Here we search for the pressure that brings the mean nearest-neighbour distance of GaInAsP (Pmm2) to 2.436 Å within 0.001 Å, using HSE06 in VASP. Only 0, 0.5, 1 and 2 GPa can be chosen as settings for a run.

We start at 0 GPa and obtain 2.458 Å.

So far the result is too high. We know that pressure usually brings the atoms closer together, and this tells us which side to move to. The next setting is 1 GPa, and it gives 2.446 Å.

The linear estimate from the two latest results is about 1.83 GPa. The closest setting to that is 2 GPa, which gives 2.436 Å.

This is close enough to 2.436 Å, so the search is complete after three runs.

The following table summarises the runs discussed so far, from first to last.

```
pressure (GPa),mean nearest-neighbour distance (Å)
0,2.458
1,2.446
2,2.436
```